I search 11 crystals of three elements for a maximum zone-centre phonon frequency without LO shift of 210 cm⁻¹, within 20 cm⁻¹, calculating each candidate in turn with PBE in VASP 6.6.1. I list below the known volume per atom of the candidates, as obtained in earlier calculations.

```json
[
  {"candidate": "FeNiSi2", "structure": "P2_1", "volume per atom (Å³)": 11.11},
  {"candidate": "Ca3SnO", "structure": "Pm-3m", "volume per atom (Å³)": 22.80},
  {"candidate": "Mg2SiO4", "structure": "spinel", "volume per atom (Å³)": 9.64},
  {"candidate": "ScAl3N4", "structure": "Pm-3m", "volume per atom (Å³)": 9.38},
  {"candidate": "LaSb2As3", "structure": "P-6m2", "volume per atom (Å³)": 26.85},
  {"candidate": "AlSb2P3", "structure": "P-3m1", "volume per atom (Å³)": 20.30},
  {"candidate": "SrHfO3", "structure": "R3m", "volume per atom (Å³)": 14.18},
  {"candidate": "BeSO4", "structure": "I-4", "volume per atom (Å³)": 12.31},
  {"candidate": "Cd4HgS5", "structure": "I-4m2", "volume per atom (Å³)": 26.28},
  {"candidate": "NbGaO4", "structure": "Cmmm", "volume per atom (Å³)": 11.27},
  {"candidate": "ZrZnO3", "structure": "R3c", "volume per atom (Å³)": 12.06}
]
```

For crystals of three elements, earlier results link a larger volume per atom to a lower value of maximum zone-centre phonon frequency without LO shift in most cases. I pick candidates with this in mind. For BeSO4, the first candidate, the maximum zone-centre phonon frequency without LO shift comes out as 1072 cm⁻¹. Too high, so I move to a larger volume per atom and pick LaSb2As3 (26.85 Å³). The result is 169 cm⁻¹. From the last two results, a linear estimate puts the target at a volume per atom of about 26.19 Å³. Among the remaining crystals, Cd4HgS5 is closest with 26.28 Å³. It gives 275 cm⁻¹. I did not find a suitable crystal. Based on the results and the guiding rule, the target of 210 cm⁻¹ calls for a volume per atom between 26.28 Å³ and 26.85 Å³, and the candidates not yet computed all lie outside that range. Over three runs, the closest result was for LaSb2As3, with 169 cm⁻¹.